Which of 9 crystals that contain aluminium has an effective hole mass of 1.4 mₑ, within 0.1 mₑ? We calculated the effective hole mass with r2SCAN in VASP, one candidate at a time.

We list below the minimum direct gap of each candidate. The values come from earlier calculations.

```
candidate,minimum direct gap (eV)
Al3Ga2P5 (R3m),2.41
Al2TeC (I-42d),1.07
Al2In3BN6 (P3m1),0.96
VAlO4 (Cmcm),3.48
Al4As3P (P-43m),1.69
Al2CuPSe2 (I-4m2),1.35
ScAl2GaSb4 (Cm),1.03
AlGa3SbAs3 (Amm2),0.68
La2YAlO6 (C2/m),4.72
```

Among crystals that contain aluminium, a larger minimum direct gap mostly goes with a larger effective hole mass, according to earlier results. This trend guided the search. The first candidate is AlGa3SbAs3. Its effective hole mass is 0.1 mₑ. The value is too low. The next candidate, La2YAlO6, has a larger minimum direct gap of 4.72 eV and gives 1.4 mₑ. It is therefore the crystal we were looking for. The search took two runs.